Among 10 crystals with the rock-salt structure that contain phosphorus, the aim was to find one whose formation energy is -1.73 eV/atom, give or take 0.06 eV/atom. Each candidate was calculated in turn with PBEsol, using GPAW. For each candidate, the volume per atom is known from earlier work, and I've listed it below.

```json
[
  {"candidate": "InP", "volume per atom (Å³)": 20.29},
  {"candidate": "MoP", "volume per atom (Å³)": 14.75},
  {"candidate": "CoP", "volume per atom (Å³)": 11.96},
  {"candidate": "ScP", "volume per atom (Å³)": 18.10},
  {"candidate": "SnP", "volume per atom (Å³)": 20.91},
  {"candidate": "YP", "volume per atom (Å³)": 21.96},
  {"candidate": "TiP", "volume per atom (Å³)": 15.05},
  {"candidate": "LaP", "volume per atom (Å³)": 26.76},
  {"candidate": "NbP", "volume per atom (Å³)": 15.82},
  {"candidate": "BP", "volume per atom (Å³)": 9.89}
]
```

Among crystals with the rock-salt structure that contain phosphorus, a larger volume per atom usually goes with a lower formation energy, at least in earlier results. That steered which candidates I picked.

I started with CoP, which came out at -0.12 eV/atom. Being above the target, this pointed towards a larger volume per atom, so I took YP next, with a volume per atom of 21.96 Å³, and got -1.70 eV/atom. This crystal fits the target, so no further candidates needed checking.